This search looks for the pressure at which TiAl (P4/mmm) has a lattice parameter c of 3.949 Å, within 0.004 Å. Each run uses LDA in SIESTA. Runs are available only at 0, 2, 4, 6 and 8 GPa.

Starting at 4 GPa, the calculation gives 3.971 Å. The last result was too high. The next setting was chosen on the side indicated by a known effect. That effect is that pressure usually shortens the lattice parameters. With 8 GPa, the value is 3.932 Å. The last two runs, joined by a straight line, point to about 6.3 GPa. The next run is at 6 GPa, the nearest setting. It gives 3.951 Å. The search finished after three runs. The last result is within the tolerance.

The table below lists all runs described above, in the order in which they were made.

```
pressure (GPa)  c (Å)
4               3.971
8               3.932
6               3.951
```